The aim is to find the biaxial strain in the (001) plane at which the mean nearest-neighbour distance of AlGa7Sb8 (Pmm2) comes to 2.625 Å, within 0.001 Å. Calculations with PBEsol in VASP 6.6.1 are used for this. Only the settings -2.4, -1.6, -0.8 and 0 % are available for runs.

Starting at 0 %, the result is 2.647 Å. As stretching a crystal usually moves its atoms apart, and the present result is too high, the setting -0.8 % lies on the appropriate side. Its run gives 2.640 Å.

A straight line through the last two runs reaches the target at about -2.51 %. The nearest setting available is -2.4 %, which gives 2.625 Å. This value meets the tolerance, and no further runs are needed.